There are 10 crystals of space group Imm2. We need one with a band gap of 1.618 eV within 0.060 eV. Each candidate is run separately with PBE in GPAW. Before these calculations, the structures were relaxed with LDA.

Candidates and their known mean atomic mass:

```
candidate      mean atomic mass (u)
GaIn2AsP2                        73
GeSb2Te2Se2                     104
Ba2SrCaTi4O12                    39
GeBi2Te2Se2                     129
Al4GaP5                          33
SrCaRu2O6                        43
TaNbSb2                         129
Si2Ge2SnC                        55
Al4GaSb5                         79
ZnCd2Te2Se                      104
```

Earlier results on crystals of space group Imm2 are used here. In that group, the band gap is mostly smaller where the mean atomic mass is higher. Start: GaIn2AsP2, with a band gap of 0.750 eV. Too low. We choose Al4GaP5, with a lower mean atomic mass of 33 u. It gives 1.584 eV. That matches the target of 1.618 eV. This is the crystal sought.